The question is which of 11 crystals of space group P3m1 has a minimum direct gap of 0.54 eV, within 0.06 eV. The minimum direct gap is calculated with PBE in SIESTA 5.4.2, one candidate at a time. The crystal structures were relaxed beforehand with PBEsol, not with the method used for these values.

The mean atomic mass of each candidate, known in advance, is listed here.

| candidate | mean atomic mass (u) |
|---|---|
| GaAl3N4 | 25.8 |
| Cd4HgTe5 | 128.8 |
| Zn5CdTe5Se | 96.4 |
| YAlInN3 | 45.5 |
| Sc2Ga3BiN6 | 49.3 |
| Cd4HgSe5 | 104.5 |
| ScBiO3 | 60.4 |
| Sc2AlGa3N6 | 34.2 |
| Zn3BeO4 | 33.6 |
| ZnBeCd4Te4Se2 | 99.4 |
| Cd4HgS5 | 81.1 |

Looking at earlier results for crystals of space group P3m1, the ones with a higher mean atomic mass mostly show a smaller minimum direct gap, so the mean atomic mass serves as a guide in the choice. Starting with ScBiO3, the result is 1.40 eV. Too high. A higher mean atomic mass should help, so Zn5CdTe5Se is next, with a mean atomic mass of 96.4 u, and it gives 0.65 eV. The linear estimate through the last two runs is a mean atomic mass near 101.7 u. The best match left is ZnBeCd4Te4Se2, with 99.4 u, giving 0.52 eV. So this crystal is the one, found after three runs.